### Locating a prescribed substitution energy within a set of point defects in crystals that contain silicon

Which of 10 point defects in crystals that contain silicon has a substitution energy of 1.2 eV, within 0.1 eV? Calculations with PBEsol in the unnamed plane-wave code are run for one candidate at a time.

The table below lists the change in volume per atom for each candidate. These values come from earlier calculations.

```
candidate,crystal structure,defect,change in volume (%)
W2Mo3Si3,Ibam,"Al-doped, cell of 32 atoms",0.529
CoSi2,fluorite,"Au-doped, cell of 24 atoms",3.843
Ti2SiGe,Pmmm,"In-doped, cell of 32 atoms",1.770
CoNi3Si8,Cmmm,"Cu-doped, cell of 24 atoms",1.678
SiGeO4,C222_1,"P-doped, cell of 24 atoms",5.802
V3Si,Pm-3n,"Fe-doped, cell of 32 atoms",-1.082
Co2NiSi6,P-3m1,"As-doped, cell of 36 atoms",1.070
ScCuSi,P-62m,"Ta-doped, cell of 27 atoms",-1.376
Zr3Ti3SiGe2,P-62m,"As-doped, cell of 54 atoms",-0.156
Pd2Si,P-62m,"Cu-doped, cell of 27 atoms",-0.741
```

For point defects in crystals that contain silicon, those with a larger change in volume per atom have mostly shown a higher substitution energy in earlier results. The choice of the next candidate follows this pattern.

The calculation begins with As-doped Zr3Ti3SiGe2 and yields −0.9 eV.

This result is too low. A crystal with a larger change in volume per atom is taken next. This is In-doped Ti2SiGe, with a change in volume per atom of 1.770 %, and it gives 1.2 eV.

This is the crystal that was looked for. No further candidate needs to be examined.